For Zr2HfVN4 (P4mm), the biaxial strain in the (001) plane is sought at which the mean nearest-neighbour distance equals 2.162 Å to within 0.001 Å. The calculations employ MACE-MPA-0 and were run in MACE 0.3.16. Only the settings -1, 0, +1 and +2 % are open to calculation in the present work.

The initial run was made at 0 % and produced 2.169 Å. The value exceeds the target, but from one run it cannot be told which way to go. A second calculation at -1 % was carried out for this reason and yielded 2.175 Å. A straight line through the last two runs reaches the target at about +1.2 %. The nearest available setting is +1 %, which gave 2.165 Å. On a straight-line estimate through the last two results, the target lies at about +1.6 %. The next run was therefore made at +2 %, the nearest possible setting, and gave 2.160 Å. Although the target of 2.162 Å lies between the results of the neighbouring settings +1 % and +2 %, neither result is within the tolerance, and the search concludes here. The closest is +2 %, with 2.160 Å. A linear estimate between the two results puts the target near +1.6 %.